### Adjusting biaxial strain in the (001) plane to reach a target strain normal to the plane in SrTiGeO5 (P2_1/c)

The aim is to find the biaxial strain in the (001) plane at which the strain normal to the plane of SrTiGeO5 (P2_1/c) reaches 1.659 %, within 0.200 %, using MACE-MPA-0+D3(BJ) calculations in MACE 0.3.16. Runs are possible only at the following settings: -2.4, -1.2, +1.2 and +2.4 %.

A first run at +1.2 % comes out at −0.851 %. Our value at this stage is too low, and a crystal that is stretched in a plane usually gets thinner across it. The next setting is therefore −1.2 %, with a result of 0.869 %. The linear estimate through the last two points is about −2.3 %. At −2.4 %, the nearest setting available, the result is 1.776 %. This lies within the tolerance, so the search ends here.